Selecting from crystals that contain barium by Young's modulus

The task is to find, among 15 crystals that contain barium, one whose Young's modulus equals 69 GPa within 7 GPa. Calculations with PBEsol in the unnamed code are done one candidate at a time. The table below gives the mean nearest-neighbour distance of each candidate, taken from earlier calculations.

```
candidate,mean nearest-neighbour distance (Å)
Ba2LiRuO6 (Fm-3m),2.09
BaSrZn2S2O2 (Amm2),2.25
Ba2NbBiO6 (P4/mmm),2.24
K5BaSrSb3 (I-4m2),3.54
BaSrAsCl (P4/mmm),3.16
Ba8As4H2O (I4/mmm),2.80
Ba2SrF6 (P-3m1),2.56
Ba2SrPbI2Cl2F4 (Pm),2.76
BaTiO3 (P6_3/mmc),2.13
Ba2InSbO6 (P4/mmm),2.18
BaW2O6 (C2/m),1.99
BaSrO2 (P-3m1),2.62
Ba2SrCaCu4Bi4 (C2/m),2.91
Ba2ZrRuO6 (Fm-3m),2.17
BaNa2SiS4 (I-42m),2.41
```

The choice is guided by a trend. For crystals that contain barium, those with a larger mean nearest-neighbour distance mostly show a lower Young's modulus. The first candidate is BaTiO3. Its Young's modulus comes out as 209 GPa. Too high. We move to a larger mean nearest-neighbour distance and select Ba2SrCaCu4Bi4, with 2.91 Å. There the value is 73 GPa. The search is complete after two runs. This is the crystal sought.